Calculations with PBEsol in GPAW are used to locate the biaxial strain in the (0001) plane at which the density of VGe2Sb (R3m) reaches 6.58 g/cm³ to within 0.02 g/cm³. Runs are limited to 0, +1.2, +2.4 and +3.6 %, and no intermediate settings are available.

The first run, at +2.4 %, gives 6.68 g/cm³. So far the value is too high. It is known that stretching a crystal usually lowers its density. The search therefore moves to +3.6 %, which gives 6.57 g/cm³. With this, the target of 6.58 g/cm³ is met within the tolerance, and the search stops here.